Matching a wanted effective electron mass within a set of crystals that contain iodine

We looked for a crystal with an effective electron mass of 0.38 mₑ, within 0.01 mₑ, among 13 crystals that contain iodine. Each candidate was calculated in turn with LDA in FLEUR MaX-R8.1. All structures used here had first been relaxed with PBE+D3(BJ). Values of the minimum direct gap, known for each candidate from earlier work, are given in the table below.

| candidate | structure | minimum direct gap (eV) |
|---|---|---|
| Ag4I2BrCl | I4mm | 0.80 |
| MgI2 | CdI2 type | 3.48 |
| Mg2IBr3 | P3m1 | 2.73 |
| HgPbI4 | R-3m | 1.44 |
| Cd2I3Cl | R-3m | 1.69 |
| Mg2AsI | R3m | 0.64 |
| Bi2IBrO2 | P4mm | 1.86 |
| Bi2SI2O | P-4m2 | 1.47 |
| CaCdI4 | C2/m | 2.19 |
| BiIO | P4/nmm | 1.73 |
| CdPbI4 | R-3m | 1.98 |
| PbI2 | R-3m | 2.00 |
| SnPbI4 | P2/m | 1.73 |

For crystals that contain iodine, earlier work had found that the effective electron mass tended to be larger when the minimum direct gap was larger. This served as a guide in choosing candidates.

Starting with CdPbI4, the calculation gave 0.40 mₑ.

As the value was above the target, Bi2IBrO2 was calculated next, having a smaller minimum direct gap, 1.86 eV. It gave 0.38 mₑ.

This result met the target of 0.38 mₑ within the tolerance, so the crystal sought had been identified after two runs.